### Crystals of space group I4/mmm: screening by transverse speed of sound

Search among 11 crystals of space group I4/mmm for one with a transverse speed of sound of 3.24 km/s, with a tolerance of 0.05 km/s. The transverse speed of sound of each candidate is calculated in turn, with PET-OMat-S in UPET 0.3.1. For guidance, the table gives the known mean atomic mass of every candidate.

| candidate | mean atomic mass (u) |
|---|---|
| Hf4CN2 | 107.71 |
| LaMo2B2 | 70.49 |
| NiCuSn | 80.32 |
| Ni2Cu2Ru | 69.11 |
| Ir3Ru2Si10 | 70.64 |
| Co4Pd | 68.43 |
| Hf5TiCr2N8 | 72.27 |
| VCo2Si2 | 45.00 |
| Al4Co2RhRu | 53.72 |
| InSn3 | 117.74 |
| Al2CoNi5 | 50.80 |

Previous data on crystals of space group I4/mmm link a higher mean atomic mass to a lower transverse speed of sound in most cases, and that steers which candidate comes next. A first calculation on Ni2Cu2Ru returns 2.61 km/s. Since this falls short, a candidate with a lower mean atomic mass is chosen: Al2CoNi5 (50.80 u), which returns 3.22 km/s. This is the crystal we were looking for, so the search stops here.